The biaxial strain in the (111) plane at which LuH2 (fluorite) reaches the wanted strain normal to the plane

Our aim was to tune the biaxial strain in the (111) plane until the strain normal to the plane of LuH2 (fluorite) came within 0.10 % of 0.89 %. All runs were done in the chgnet package with CHGNet 0.3.0. Only the settings -1, -0.5, +0.5 and +1 % were possible for the runs.

We started at +0.5 % and got -0.61 %. Since a crystal that is stretched in a plane usually gets thinner across it and our value was too low, it made sense to try -1 % next. That run gave 1.26 %. A linear estimate based on the last two runs gives about -0.70 %. We ran -0.5 %, as close to that as possible, and obtained 0.62 %. Neither -1 % nor -0.5 % gets within the tolerance of the target, even though 0.89 % lies between their results and no setting lies between them. The best we have is -0.5 % at 0.62 %. Interpolating linearly gives an estimate of about -0.71 %.